Finding the biaxial strain in the (0001) plane that gives Sc2Ta2Al3 (P6/mmm) a prescribed density

Calculations with PBEsol in GPAW are used to determine the biaxial strain in the (0001) plane at which the density of Sc2Ta2Al3 (P6/mmm) equals 7.21 g/cm³, within 0.01 g/cm³. Only a limited set of settings is available for the calculations, namely -1, -0.5, 0, +0.5 and +1 %.

A starting value of 7.09 g/cm³ is obtained at 0 %.

The next setting is fixed by the observation that stretching a crystal usually lowers its density. As the present value is too low, the run is made at -1 %. It gives 7.21 g/cm³. At -1 %, a value of 7.21 g/cm³ is found, which meets the target. The search is therefore complete.